Goal: the biaxial strain in the (001) plane at which the mean nearest-neighbour distance of Ga2O3 (C2/m) reaches 1.8814 Å, within 0.0010 Å. Calculations use GFN1-xTB in tblite 0.8.0. Calculations can be done for -2.4, -1.2, 0, +1.2 and +2.4 % and for no other settings.

The first run is at -2.4 %. It gives 1.8688 Å. Stretching a crystal usually moves its atoms apart. The value so far is too low. So 0 % is tried next. It gives 1.8814 Å. This is within the tolerance. The search ends here.